To find the share of W replaced by Mo at which W2SeS3 (single layer) attains a mean nearest-neighbour distance of 2.4025 Å, within 0.0005 Å, we performed a series of LDA calculations with VASP. Since runs are possible only at 0, 25, 50, 75 and 100 %, the answer is restricted to these values.

At 25 %, the initial run gives 2.4048 Å.
This value is too high, and since a single run does not show in which direction to proceed, a second calculation was performed at 75 %, giving 2.4004 Å.
Drawing a straight line through the last two points suggests that the target is reached at roughly 51 %. At the nearest available setting, 50 %, the calculation yields 2.4026 Å.
This value lies within the tolerance, so the search was complete after three runs.